Degree of spin polarisation near the Fermi level as a criterion for choosing among crystals with the Heusler structure

Calculations with LDA in VASP are made, one candidate after another, to find which of 8 crystals with the Heusler structure reaches a degree of spin polarisation near the Fermi level of 64 % within 3 %. All structures used here were first relaxed with PBEsol. Known in advance for all candidates is the mean atomic mass, as listed here:

```
candidate	mean atomic mass (u)
MnFe2Si	48.68
TaMn2Al	79.45
VCo2Sn	71.88
MnAlCo2	49.95
LaCeMg2	81.91
MnRh2Sn	94.87
MnNi2Sn	72.76
CrCo2Si	49.49
```

Within crystals with the Heusler structure, earlier calculations show that a lower degree of spin polarisation near the Fermi level mostly accompanies a higher mean atomic mass. Candidates are chosen with this in mind. TaMn2Al is calculated first and gives 78 %. Since the value is too high, LaCeMg2 is calculated next, its mean atomic mass (81.91 u) being higher. The result is 66 %. Since this result is within the tolerance, the crystal in question is the one looked for.